The aim is to find, among 16 crystals that contain carbon, a crystal whose elastic constant C44 is 138.0 GPa, to within 7.0 GPa. Candidates are calculated one after the other using r2SCAN in the unnamed plane-wave code.

The volume per atom of each candidate comes from earlier calculations and is collected in the following table.

```
candidate,volume per atom (Å³)
HfTaC2 (P4/nmm),11.7
GePb4C3 (P-43m),21.8
ZrHf2C2N (P3m1),12.4
Mg2C (antifluorite),13.3
Zr2HfCN2 (I4/mmm),12.2
CdCO3 (R-3c),11.5
TaVC (P3m1),12.4
Nb2VCN2 (P-6m2),10.3
ZrSiC2 (P3m1),13.3
Nb2WCN2 (P3m1),10.8
TiWC (I-4m2),12.9
Zr3CN2 (I4/mmm),12.4
NbW2C3 (P-6m2),10.8
Hf2TiC3 (P-3m1),11.7
Ti3Al2WC2 (P3m1),13.6
TiNb2C3 (P-3m1),10.9
```

As a guide, earlier results show that crystals that contain carbon with a larger volume per atom mostly have a lower elastic constant C44.

1. The first crystal calculated is ZrHf2C2N. Its elastic constant C44 is 197.1 GPa.
2. That is too high, so the next candidate has a larger volume per atom: Ti3Al2WC2, with 13.6 Å³. It gives 136.6 GPa.

This is the crystal that was being looked for, so the search ends here.